## Reaching a target density in Be5CdTe6 (P31m) by varying the share of Be replaced by Mg

The question addressed by these PET-OMat-S calculations in UPET 0.3.1 is at which share of Be replaced by Mg the density of Be5CdTe6 (P31m) equals 4.4 g/cm³, within a tolerance of 0.1 g/cm³. Runs can be performed at 0, 20, 60, 80 and 100 %, and at no settings in between.

We start at 0 %, where the calculation yields 5.2 g/cm³.

The opening run sat at one end of the available settings, and the value it produced was too high. The remaining candidates all lie on one side, so 60 % comes next. Its result is 4.4 g/cm³.

The result lies within the tolerance, and the search is complete after two runs.